**Searching crystals of space group C2/m for a chosen Debye temperature**

Here we look for a crystal with a Debye temperature of 275.52 K, within 10.00 K, among 15 crystals of space group C2/m. One candidate at a time is calculated with SevenNet-l3i5 using SevenNet 0.13.0. From earlier calculations we already know the volume per atom of each candidate. The table lists them.

| candidate | volume per atom (Å³) |
|---|---|
| Ge2OF5 | 11.97 |
| Y6ScAlN8 | 13.69 |
| Hf5S2N5 | 14.50 |
| Na8NbGaO8 | 15.57 |
| LaInCu2O4 | 16.23 |
| HfWMo2N4 | 10.69 |
| Ni5Pt | 11.84 |
| Zr3Hf2O10 | 11.19 |
| Lu2Sn2O7 | 15.79 |
| Fe9CoPt2 | 12.70 |
| Hf5MnAs4 | 18.34 |
| YAl3O6 | 11.73 |
| La2ScGaO6 | 12.84 |
| Ti2WMoC4 | 10.30 |
| HfRuPb2O6 | 13.38 |

Since earlier results for crystals of space group C2/m show that a larger volume per atom mostly comes with a lower Debye temperature, the volume per atom gives us a hint about where to look. To start, we calculate Ge2OF5 and obtain 385.83 K. That is too high, so next is a crystal with a larger volume per atom: Y6ScAlN8, at 13.69 Å³. It gives 574.65 K. The result for Y6ScAlN8 moved away from the target, against the rule of thumb. So volume per atom is not all that counts, and the search continues. Because the result is too high, we choose Hf5MnAs4, whose volume per atom of 18.34 Å³ is larger. Its result is 258.47 K. This is too low, so a crystal with a smaller volume per atom is taken next: LaInCu2O4, with 16.23 Å³. It gives 284.96 K. This crystal matches the target, which ends the search after four runs.